We ask at which share of Ga replaced by Al the volume per atom of YGa2InO6 (R3) reaches 11.577 Å³, within 0.030 Å³, and answer this with PBEsol calculations in VASP 6.6.1. No settings other than 0, 25, 50, 75 and 100 % were considered in the runs.

The first run, at 25 %, gives 11.375 Å³. That falls short of the target. To learn which way the value moves, a second run is made at 0 %, yielding 11.571 Å³. This meets the target of 11.577 Å³ within the tolerance, which concludes the search after two runs.